Screening point defects in crystals that contain nitrogen by change in volume per atom

There are 13 point defects in crystals that contain nitrogen to choose from. We want one whose change in volume per atom is 1.97 %, to within 0.20 %. The change in volume per atom is calculated for each candidate in turn, with the chgnet package at the CHGNet 0.3.0 level. Earlier calculations cover the distance to the site's neighbours of each candidate. The values are collected in this table.

```
candidate      crystal structure                                                                defect  mean distance to neighbours (Å)
WMo3N4                     P-3m1                                            Bi-doped, cell of 32 atoms                            2.377
TiPN3                       Amm2                                            Fe-doped, cell of 30 atoms                            1.929
SiGe5N8                       Pm                                                                10% Ce                            2.154
Y3ScAl4In4N12               P3m1                                             O-doped, cell of 24 atoms                            2.415
ZnGeN2                       R3m                                            Sb-doped, cell of 28 atoms                            2.083
GaInN2                    Pmn2_1                                                               12.5% S                            2.444
Nb4CN3                      Cmmm                                                               16.7% B                            2.297
Si2GeN4                   P2_1/m                                                               6.25% C                            1.773
GaN                  zinc blende                                                              12.5% Cr                            1.974
YSc2N3                      Immm                                                               6.67% C                            2.376
Hf2CN4                     P-3m1                                            Bi-doped, cell of 28 atoms                            2.300
InAlN2                      P3m1  Ge-doped, +1.5% biaxial strain in the (0001) plane, cell of 36 atoms                            1.909
AlGa2B2N5                   Imm2                                             C-doped, cell of 50 atoms                            1.624
```

Among point defects in crystals that contain nitrogen, a larger distance to the site's neighbours mostly goes with a larger change in volume per atom. This comes from earlier results. It helps us pick the next candidate.

1. First up is GaInN2 with 12.5% S, with a change in volume per atom of 8.64 %.
2. The result is above the target. The next candidate should have a smaller distance to the site's neighbours. We take Si2GeN4 with 6.25% C, whose distance to the site's neighbours is 1.773 Å, and get 1.05 %.
3. From a linear estimate, the target sits at a distance to the site's neighbours of about 1.854 Å. Ge-doped InAlN2 (1.909 Å) is the closest candidate left. We get −1.37 %.
4. Against expectation, Ge-doped InAlN2 lands further from the target. Other factors besides the distance to the site's neighbours play a role. Since the value is too low, we look for a larger distance to the site's neighbours. Nb4CN3 with 16.7% B has 2.297 Å. It gives 1.04 %.
5. Too low. We move to a larger distance to the site's neighbours and try Bi-doped WMo3N4 (2.377 Å). The result is 1.88 %.

This crystal meets the target of 1.97 % within the tolerance. We stop here, after five runs.